We search for the thickness of a hydrogen-capped film with (100) faces at which the ionisation energy of SiGe (Pmma) reaches 5.108 eV within 0.030 eV, computing each run with HSE06@PBE in GPAW. We take the crystal structures as relaxed with PBE and do not relax them again. Runs are possible only at 4, 5.9, 7.9 and 9.9 Å, and the search therefore stays within this set.

Starting at 9.9 Å, we find 4.879 eV.

The value from the first run is too low. That run used an extreme setting, so the search moves to the one side left open and tries 5.9 Å. The result is 5.103 eV. This is close enough to the target of 5.108 eV, and the protocol ends after two runs.